One of 11 crystals of space group R-3m is to be identified whose maximum zone-centre phonon frequency without LO shift comes to 386.87 cm⁻¹, within 10.00 cm⁻¹. The candidates are calculated in turn with PET-OMat-S in UPET 0.3.1.

The candidates are listed below with their mean atomic mass, which is known beforehand.

```
candidate,mean atomic mass (u)
CoNiGe4,68
Cu5Pt,85
Fe2Ni2AsP,56
Nb2C,66
Mn3Co4,57
NaInO2,42
NbMo,94
HgPSe2,97
LaTaP2Cl2,75
TlSbS2,98
ZrSn3Se8,90
```

The selection relies on a trend found earlier for crystals of space group R-3m: a higher mean atomic mass mostly accompanies a lower maximum zone-centre phonon frequency without LO shift.

The first calculation, for Mn3Co4, yields a maximum zone-centre phonon frequency without LO shift of 304.47 cm⁻¹. Since the value is too low, the search moves to a lower mean atomic mass and takes NaInO2 (42 u), which yields 519.68 cm⁻¹. A straight line through the two latest results reaches the target at a mean atomic mass near 51 u. With 56 u, Fe2Ni2AsP is the nearest remaining candidate and gives 391.30 cm⁻¹. The crystal thus meets the target of 386.87 cm⁻¹, and no further candidate is examined.